The question was at which strain along [0001] under uniaxial stress the minimum direct gap of MnTe (NiAs type) would reach 1.14 eV, within 0.01 eV. Calculations with r2SCAN in VASP were used to answer it. All structures used here had first been relaxed with PBE. Calculations could be performed at -4.5, -3, -1.5 and 0 %, and at these settings alone.

The first run, at 0 %, gave 1.20 eV.

The first run used the extreme setting at one end of the available range, and its value was already too high. Only settings on one side of it could therefore bring the value down, and the next run used -3 %, which gave 1.07 eV.

A straight line through the last two runs reached the target at about -1.4 %. The nearest available setting was -1.5 %, which gave 1.14 eV.

This result met the target of 1.14 eV within the tolerance, which ended the search after three runs.